### Screening crystals that contain tin for a desired volume per atom

Which of 12 crystals that contain tin has a volume per atom of 9.4 Å³, within a tolerance of 0.7 Å³? To answer this, the volume per atom of individual candidates is calculated in turn with PBE in the unnamed code.

For all candidates, the mean atomic mass is known in advance and is given below.

| candidate | mean atomic mass (u) |
|---|---|
| Sn2As (Cmcm) | 104 |
| Rb3Sn (Fm-3m) | 94 |
| CdSnO2 (P4mm) | 66 |
| ZnSn2N2 (Cmmm) | 66 |
| HfSn3Se8 (C2/m) | 97 |
| Cd4SnO2 (P-3m1) | 86 |
| SnC2 (Pn-3m) | 48 |
| SnO2 (P4_2/nmc) | 50 |
| Mg3Sn2N2 (Cmmm) | 48 |
| Mg3Sn2N2 (P6/mmm) | 48 |
| SnO3 (Pm-3n) | 42 |
| La2SnO5 (Cmcm) | 60 |

The choice of candidates draws on earlier results for crystals that contain tin, which indicate that a higher mean atomic mass mostly goes together with a larger volume per atom. The calculation for Mg3Sn2N2 (P6/mmm), taken first, gives 17.6 Å³. To lower the result, a candidate with a lower mean atomic mass is selected, namely SnO3 (42 u). It yields 9.4 Å³. As this value is within the tolerance of the target, the search is concluded, and this crystal is the one sought.